Picking out a crystal of wanted defect formation energy from zinc vacancies

We search 11 zinc vacancies for one with a defect formation energy of 2.397 eV, within 0.200 eV, computing candidates one by one with PBEsol in VASP 6.6.1.

Below, each candidate is listed with its outward shift of the neighbours from earlier calculations.

```
candidate   crystal structure                                                                   defect  mean outward shift of neighbours (Å)
Zn6Cd2SeS7               P3m1                               Zn vacancy (site 3 of 6), cell of 47 atoms                                 −0.02
ZnCr2O4                spinel                                             Zn vacancy, cell of 27 atoms                                  0.13
MgZn4SeS4                 R3m                               Zn vacancy (site 4 of 4), cell of 29 atoms                                 −0.02
ZnGeAsP                   R3m                                             Zn vacancy, cell of 27 atoms                                 −0.23
ZnSiN2                   P3m1  Zn vacancy, −0.75% biaxial strain in the (0001) plane, cell of 35 atoms                                 −0.02
CaZn2SbAs                P3m1                               Zn vacancy (4-fold site), cell of 29 atoms                                 −0.19
MgZn                 P6_3/mmc                                             Zn vacancy, cell of 35 atoms                                 −0.14
MgZnS2                  P-4m2    Zn vacancy, +1.5% biaxial strain in the (001) plane, cell of 31 atoms                                  0.06
ZnCu2GeS4               I-42m                                             Zn vacancy, cell of 31 atoms                                 −0.14
Zn2InCuSe4              I-42m                                             Zn vacancy, cell of 31 atoms                                 −0.16
MgZn3O4                    Pm                               Zn vacancy (site 2 of 3), cell of 31 atoms                                  0.20
```

For zinc vacancies, earlier results mostly pair a larger outward shift of the neighbours with a higher defect formation energy. Candidates are picked with this in mind.

The first candidate is the Zn vacancy in Zn6Cd2SeS7, with a defect formation energy of 3.965 eV.

Above target, so we choose a smaller outward shift of the neighbours. The Zn vacancy in Zn2InCuSe4 (−0.16 Å) gives 2.237 eV.

That matches the target of 2.397 eV, and the search among crystals stops here.